The question is which of 8 crystals of space group P2/m has a maximum zone-centre phonon frequency without LO shift of 209.2 cm⁻¹, within 7.0 cm⁻¹. I calculated the maximum zone-centre phonon frequency without LO shift for one candidate at a time, with LDA in CP2K 2026.2.

Here is the mean nearest-neighbour distance of each candidate, taken from earlier calculations.

```json
[
  {"candidate": "TiSnSe2S2", "mean nearest-neighbour distance (Å)": 2.4989},
  {"candidate": "Bi4Te4SeS", "mean nearest-neighbour distance (Å)": 3.0087},
  {"candidate": "NiSbTe4", "mean nearest-neighbour distance (Å)": 2.6823},
  {"candidate": "Ge2Sn4Te3Se3", "mean nearest-neighbour distance (Å)": 2.9570},
  {"candidate": "Zr2TiSnS8", "mean nearest-neighbour distance (Å)": 2.4827},
  {"candidate": "Sb4Te4SeS", "mean nearest-neighbour distance (Å)": 2.9376},
  {"candidate": "As4Te4SeS", "mean nearest-neighbour distance (Å)": 2.7493},
  {"candidate": "Sc2AlInN4", "mean nearest-neighbour distance (Å)": 2.1589}
]
```

The choice was guided by earlier results for crystals of space group P2/m. In those, a larger mean nearest-neighbour distance mostly came with a lower maximum zone-centre phonon frequency without LO shift.

1. The search began with NiSbTe4. That gives 189.6 cm⁻¹.
2. Too low, so I picked Zr2TiSnS8, whose mean nearest-neighbour distance is smaller at 2.4827 Å. Its result is 363.0 cm⁻¹.
3. The result is above the target. I moved to a crystal with a larger mean nearest-neighbour distance, TiSnSe2S2 with 2.4989 Å. It comes out at 332.2 cm⁻¹.

The short answer is that the search found nothing. In total it took three runs. Based on what we computed and on the search rule, the mean nearest-neighbour distance we need lies between 2.4989 Å and 2.6823 Å. I went through the candidates we had not tried yet. None of them has a mean nearest-neighbour distance in that range. The best we got was 189.6 cm⁻¹, for NiSbTe4.